Screening crystals that contain platinum for a target Debye temperature

We are given 11 crystals that contain platinum and wish to find one whose Debye temperature lies within 7.0 K of 387.6 K. The Debye temperature is computed for a single candidate at a time, with MACE-MPA-0 in MACE 0.3.16. Earlier calculations have provided the volume per atom for every candidate. These are collected in the following table.

| candidate | structure | volume per atom (Å³) |
|---|---|---|
| Pt2Ru2Si3Ge | Pm | 14.90 |
| Cu4Pt | Immm | 12.82 |
| PdPt3Sb8 | R-3 | 23.51 |
| Cu2AgPt | P2 | 14.48 |
| Fe2NiPt | P2/m | 12.88 |
| NiPtGe | Pmmn | 14.20 |
| CoNi6Pt | P4/mmm | 11.62 |
| CoPtSn4 | P4/mmm | 21.60 |
| Co2PtRuSi8 | P2/m | 14.33 |
| CsPt2S3 | R-3m | 27.59 |
| Ni3Pt5Si8Ge8 | I4/mmm | 16.58 |

Previous results for crystals that contain platinum suggest that a larger volume per atom generally accompanies a lower Debye temperature. The choice of candidate is guided by this. The first candidate is PdPt3Sb8, whose Debye temperature comes out at 241.3 K. Since the value is too low, we choose NiPtGe, with a smaller volume per atom of 14.20 Å³, and obtain 274.7 K. The target has not been reached, and so the next choice is Cu4Pt, with a smaller volume per atom (12.82 Å³). This gives 311.3 K. The result is below the target. The next candidate should have a smaller volume per atom, and CoNi6Pt, at 11.62 Å³, gives 446.6 K. Taking the results so far together with the rule that has guided the search, the crystal we are looking for should have a volume per atom between 11.62 Å³ and 12.82 Å³. None of the candidates not yet tried falls within that range, so the search ends here. The closest result was that of CoNi6Pt, at 446.6 K.